## Selecting from crystals that contain oxygen by band gap

We search 10 crystals that contain oxygen for a band gap of 1.34 eV within 0.10 eV, calculating each candidate separately with PBEsol+D3 in SIESTA 5.4.2. Earlier calculations give the mean nearest-neighbour distance of each candidate, listed below.

```json
[
  {"candidate": "MgZn2CdO4", "structure": "Pm", "mean nearest-neighbour distance (Å)": 1.9785},
  {"candidate": "ZnSnO3", "structure": "R3c", "mean nearest-neighbour distance (Å)": 2.0119},
  {"candidate": "SrCO3", "structure": "R-3c", "mean nearest-neighbour distance (Å)": 1.5397},
  {"candidate": "SiGe2SnO8", "structure": "P-1", "mean nearest-neighbour distance (Å)": 1.8518},
  {"candidate": "GeO2", "structure": "P3_121", "mean nearest-neighbour distance (Å)": 1.7739},
  {"candidate": "SiGe3O8", "structure": "C2/m", "mean nearest-neighbour distance (Å)": 1.8326},
  {"candidate": "La2O3", "structure": "P-3m1", "mean nearest-neighbour distance (Å)": 2.4170},
  {"candidate": "Zn4S3O", "structure": "Cm", "mean nearest-neighbour distance (Å)": 2.1439},
  {"candidate": "Ca3SiO", "structure": "Imma", "mean nearest-neighbour distance (Å)": 2.4849},
  {"candidate": "NaIO4", "structure": "I4_1/a", "mean nearest-neighbour distance (Å)": 1.9477}
]
```

In earlier results, crystals that contain oxygen whose mean nearest-neighbour distance is larger mostly show a band gap that is smaller. The choice of candidates relies on this.

1. First, we calculate MgZn2CdO4 and obtain 0.86 eV.
2. To raise the value, the next candidate is SiGe2SnO8, with a smaller mean nearest-neighbour distance of 1.8518 Å. It gives 1.40 eV.

With this result inside the tolerance, the search is complete.